Finding the biaxial strain in its plane at which GaIn3S4 (single layer) attains a chosen minimum direct gap

The aim here is to find at which biaxial strain in its plane the minimum direct gap of GaIn3S4 (single layer) comes to 2.60 eV, within 0.02 eV. I answer this with r2SCAN calculations in VASP 6.6.1. All calculations start from structures that I relaxed previously with PBEsol. Calculations can be carried out only at the following settings: -1, -0.5, 0, +0.5 and +1 %.

The initial calculation at 0 % resulted in 2.54 eV.

The result is too low, but one point cannot show the direction of change, so I added a run at -0.5 %. This gave 2.63 eV. For the adjacent settings -0.5 % and 0 %, the results enclose 2.60 eV but remain outside the tolerance. I found the closest agreement for -0.5 %, with 2.63 eV. Linear interpolation between -0.5 % and 0 % suggests that the target corresponds to about -0.33 %.